## The density of crystals of space group I4/mcm: a targeted screening

Among 9 crystals of space group I4/mcm, we seek one whose density equals 8.66 g/cm³ within 0.20 g/cm³, evaluating the candidates one after another with PBEsol in VASP 6.6.1. The mean atomic mass is already known for every candidate and is listed in the table below.

| candidate | mean atomic mass (u) |
|---|---|
| NaAlTe2 | 76.29 |
| FeSb2 | 99.79 |
| AlTlSe2 | 97.33 |
| Hf2Ga | 142.23 |
| Al2Cu | 39.17 |
| Cs3MgCl5 | 66.70 |
| PdSi | 67.25 |
| Sr3TiO5 | 43.41 |
| BaTe2 | 130.84 |

The choice of candidates was guided by earlier results for crystals of space group I4/mcm, in which a higher mean atomic mass mostly came with a higher density.

Starting with Al2Cu, the calculated density is 4.49 g/cm³. Since the result lies below the target, we turn to a crystal with a higher mean atomic mass, namely AlTlSe2 (97.33 u), which yields 6.40 g/cm³. The result is below the target, so Hf2Ga, with a higher mean atomic mass of 142.23 u, is calculated next and gives 12.39 g/cm³. The result is above the target, so FeSb2, with a lower mean atomic mass of 99.79 u, is calculated next and gives 8.73 g/cm³. The search thus ends with this crystal as the one that was sought.